## Determination of the biaxial strain in the (0001) plane at which AlGa2P3 (P3m1) reaches a specified volume per atom

At which biaxial strain in the (0001) plane does the volume per atom of AlGa2P3 (P3m1) come to 21.041 Å³, to within 0.020 Å³? Calculations with CHGNet 0.3.0 in the chgnet package are used to answer this. Calculations are available only at the following settings: -1, 0, +1 and +2 %.

A first calculation at 0 % returns 20.860 Å³. So far the result is too low. It is known that stretching a crystal usually gives it more volume. The search therefore moves to +2 %, which yields 21.177 Å³. The straight line defined by the last two runs meets the target at approximately +1.1 %. The next run is therefore made at +1 %, the nearest available setting, giving 21.044 Å³. The result is within the tolerance, so no further run is needed. In total, three runs were made.